**Screening crystals that contain phosphorus for a target band gap**

This section reports on a search among 14 crystals that contain phosphorus for one with a band gap of 0.802 eV, with a tolerance of 0.050 eV. Each candidate is calculated in turn with PBE+SOC in SIESTA. The structures used here were relaxed beforehand with PBEsol. The mean atomic mass of each candidate is already known and is listed in the following table.

| candidate | structure | mean atomic mass (u) |
|---|---|---|
| Ga3InAs3P | Pm | 72.47 |
| AlInP2 | R3m | 50.94 |
| Ga2AsP | P3m1 | 61.34 |
| Ga2In4As3P3 | Cm | 76.37 |
| MgSnAsP | R3m | 62.23 |
| MgGePN | P3m1 | 35.48 |
| MgPbAsP | R3m | 84.35 |
| AlGa2As2P | P3m1 | 57.87 |
| Ga3PN2 | P3m1 | 44.69 |
| Ga5InSb3P3 | Pm | 76.80 |
| AlBPN | R3m | 20.69 |
| Ga3SbAs3P | Pm | 73.33 |
| Ga5InSbAs2P3 | Pm | 69.00 |
| GaInSbP | P3m1 | 84.32 |

Among crystals that contain phosphorus, earlier results indicate that a higher mean atomic mass mostly goes with a smaller band gap. The selection of candidates is guided accordingly. The search started from MgGePN, for which the calculated band gap is 1.316 eV. As the value is too high, the search moved to a higher mean atomic mass, taking AlGa2As2P (57.87 u). The outcome was 1.053 eV. Joining the last two results by a straight line gives a mean atomic mass of about 79.24 u for the target. Among those left, Ga5InSb3P3 (76.80 u) is nearest, and its result was 0.198 eV. A straight line through the last two results places the target at a mean atomic mass of about 63.43 u. Of the remaining candidates, MgSnAsP comes nearest, at 62.23 u, and it gave 0.000 eV. The result for MgSnAsP moved away from the target, contrary to the rule of thumb, which indicates that mean atomic mass is not the only factor. The search continues. Since the value falls short of the target, the next candidate was chosen with a lower mean atomic mass. This is Ga2AsP, at 61.34 u, and the result was 0.805 eV. This identifies the crystal sought, and no further candidates need to be examined.